# Target volume per atom of Sr2LaTaAs4 (C2/m): scan over strain along [010] under uniaxial stress

Calculations with PBE in Quantum ESPRESSO were run for Sr2LaTaAs4 (C2/m) to find the strain along [010] under uniaxial stress giving a volume per atom of 26.73 Å³, within 0.01 Å³. Only the settings -0.5, 0, +0.5 and +1 % were accessible to the calculations.

The search began with a run at +1 % and a result of 26.78 Å³. The value at that point was too high. Since stretching a crystal usually gives it more volume, the next run used +0.5 %, which gave 26.73 Å³. This met the requirement, and no further runs were made.